The search covers 10 crystals that contain germanium. Volume per atom is calculated successively with PET-OMAD-S in UPET until a value within 0.80 Å³ of 27.98 Å³ is found.

The following table lists the known mean atomic mass of each candidate.

```json
[
  {"candidate": "Ru6SiGe2", "structure": "P-6", "mean atomic mass (u)": 87},
  {"candidate": "Cu2HgGeTe4", "structure": "I-42m", "mean atomic mass (u)": 114},
  {"candidate": "Ge2TeS", "structure": "Pm", "mean atomic mass (u)": 76},
  {"candidate": "GeSnC14", "structure": "P-4m2", "mean atomic mass (u)": 22},
  {"candidate": "GeSn2", "structure": "fluorite", "mean atomic mass (u)": 103},
  {"candidate": "TiTaSiGe", "structure": "Pmmm", "mean atomic mass (u)": 82},
  {"candidate": "Si3Ge13", "structure": "Cm", "mean atomic mass (u)": 64},
  {"candidate": "Si5GeN8", "structure": "F-43m", "mean atomic mass (u)": 23},
  {"candidate": "K2GeSnCl6", "structure": "Pm", "mean atomic mass (u)": 48},
  {"candidate": "NbGeO4", "structure": "I-4m2", "mean atomic mass (u)": 38}
]
```

Earlier results for crystals that contain germanium show that those with a higher mean atomic mass mostly have a larger volume per atom. This guides the choice of candidates.

The search starts with Ge2TeS, which gives 24.26 Å³. The value is too low. TiTaSiGe, whose mean atomic mass is higher at 82 u, is calculated next and gives 15.53 Å³. The result for TiTaSiGe moved away from the target, contrary to the rule of thumb. Mean atomic mass is therefore not the only factor. Since the value is below the target, GeSn2 is chosen for its higher mean atomic mass (103 u). Result: 26.82 Å³. Fitting a straight line to the last two points gives a mean atomic mass of about 105 u. Cu2HgGeTe4, at 114 u, is the nearest match left. It yields 28.18 Å³. Search complete: this crystal meets 27.98 Å³.